# Screening crystals of four elements for a chosen formation energy

Our goal is to find, among 13 crystals of four elements, a crystal with a formation energy of -0.497 eV/atom, to within 0.100 eV/atom. The formation energy is calculated with SevenNet-l3i5 in SevenNet, one candidate at a time. We start from what earlier calculations tell us about the mean nearest-neighbour distance of each candidate:

```
candidate,structure,mean nearest-neighbour distance (Å)
Ba3TaRu2O9,P4/mmm,2.175
CoNi2Sn2S2,C2/m,2.320
CdCu2SnO4,P-3m1,1.935
AuHg2PtGe2,R-3m,2.718
AlGaIn2Sb4,Pmm2,2.746
InCuSnO4,Pmc2_1,2.045
HfZn2SnO6,R3,2.022
Y5ScTa2O14,C2/m,2.100
Sr3HfTi2O9,P4/mmm,2.145
Ta2NbMoS8,Pmmm,2.434
KYIrO4,I4mm,2.100
SrHfAl2O6,R32,1.967
TaVMoC3,P3m1,2.147
```

Earlier results give a useful rule for crystals of four elements: where the mean nearest-neighbour distance is larger, the formation energy is mostly higher as well. We let this guide the choice. We start with SrHfAl2O6, and its formation energy comes out as -2.997 eV/atom. With the value below the target, Ta2NbMoS8 is tried next for its larger mean nearest-neighbour distance of 2.434 Å. The result is -0.745 eV/atom. This is below the target. The next crystal is AuHg2PtGe2, whose mean nearest-neighbour distance of 2.718 Å is larger. It gives -0.079 eV/atom. One thing to write down before we move on: this search finished without a hit. The rule we searched by and the numbers so far both point to a mean nearest-neighbour distance between 2.434 Å and 2.718 Å, yet none of the candidates left untried has one in that range. Of everything we ran, Ta2NbMoS8 came closest, at -0.745 eV/atom.